For HfTiPb2O6 (P4/mmm), which pressure brings the minimum direct gap to 1.93 eV, within 0.01 eV? We calculate it with LDA+U, using SIESTA 5.4.2. Structure relaxation was done first, with PBEsol, and the values here build on those structures. The available runs are at 0, 5, 10, 15 and 20 GPa only.

At 0 GPa the result is 1.96 eV.

The first run used an end of the available range and gave a value above the target. Only settings on one side remain, so 10 GPa is run next. It gives 1.93 eV.

This is close enough to 1.93 eV, within the tolerance. The search ends after two runs.